This part looks for a crystal among 12 crystals that contain indium whose band gap is 0.89 eV, with a tolerance of 0.10 eV. Candidates are calculated one after the other with PBEsol0, using the unnamed code. For the relaxation of the crystal structures, r2SCAN was used, a different method from the one behind these values. Before the search starts, the mean atomic mass of each candidate is known. The values are given below.

| candidate | mean atomic mass (u) |
|---|---|
| Ba3In2Se3O3 (Imm2) | 84.2 |
| GaInP2 (Pmn2_1) | 61.6 |
| GaInBN3 (P3m1) | 39.6 |
| In2Ge2O7 (Fd-3m) | 44.3 |
| TaInO4 (Cmmm) | 60.0 |
| GaInSb2 (Pmn2_1) | 107.0 |
| GaInN2 (Pmn2_1) | 53.1 |
| AlGaInBP4 (Pm) | 43.3 |
| AlGaIn2Sb4 (Cm) | 101.7 |
| Al2Ga3In2BP8 (Pm) | 47.0 |
| Ba3In2Te3O3 (Imm2) | 97.5 |
| YScIn2N4 (R-3m) | 52.4 |

Among crystals that contain indium, the band gap has mostly been found to decrease as the mean atomic mass becomes higher in earlier results, so this helped decide which candidate to try next. The first candidate is In2Ge2O7, and its band gap comes out as 3.73 eV. The value is too high. The next choice is therefore AlGaIn2Sb4, which has a higher mean atomic mass of 101.7 u, and its result is 1.25 eV. The result lies above the target, so GaInSb2 is tried next, as its mean atomic mass is higher (107.0 u). It gives 0.94 eV. This result is close enough to the target of 0.89 eV, so the search ends with this crystal after three runs.